# Tuning the mean nearest-neighbour distance of Hg6Te3SeS2 (P31m) through the biaxial strain in the (10-10) plane

The question was what biaxial strain in the (10-10) plane brings the mean nearest-neighbour distance of Hg6Te3SeS2 (P31m) to 2.631 Å, give or take 0.001 Å. I searched for the answer with PBEsol in the unnamed code. The settings available to me are -2.25, -1.5, -0.75 and 0 %, and nothing in between.

My first run, at -0.75 %, gave 2.625 Å. The last result was too low, and since stretching a crystal usually moves its atoms apart, 0 % was the sensible next setting. That run gave 2.631 Å. That falls within the tolerance, so I did not need further runs. It took two runs in all.